### Screening crystals that contain selenium for a chosen density of states at the Fermi level

We are looking for a density of states at the Fermi level of 0.50 states/eV per atom, within 0.02 states/eV per atom, among 11 crystals that contain selenium. The density of states at the Fermi level is calculated for one crystal at a time, with rev-vdW-DF2 in VASP. For each candidate, the volume per atom is known from earlier calculations and is shown in the table.

```
candidate,volume per atom (Å³)
TaMoSe2S2 (P3m1),19.9
NbMoSe2S2 (P3m1),19.9
Al2Ge2Se2S3 (P3m1),20.2
GeSe (NiAs type),22.9
Cd2Ge2Te2SeS (Pm),25.2
PtSe2 (CdI2 type),20.6
VTeSe (P-3m1),22.8
TiSiSe2 (Pmm2),20.2
ReMoSe2S2 (P3m1),18.8
CdGeSe2 (I4/mcm),22.8
Ga2Ge2Se2S3 (P3m1),20.5
```

Among crystals that contain selenium, a larger volume per atom has mostly gone with a lower density of states at the Fermi level in earlier results, which tells us where to look.

Our first calculation is for VTeSe, and it gives a density of states at the Fermi level of 0.21 states/eV per atom. Being below the target, the result points to a smaller volume per atom. For TaMoSe2S2 (volume per atom 19.9 Å³), the calculation gave 0.50 states/eV per atom. So this crystal is the one we were looking for.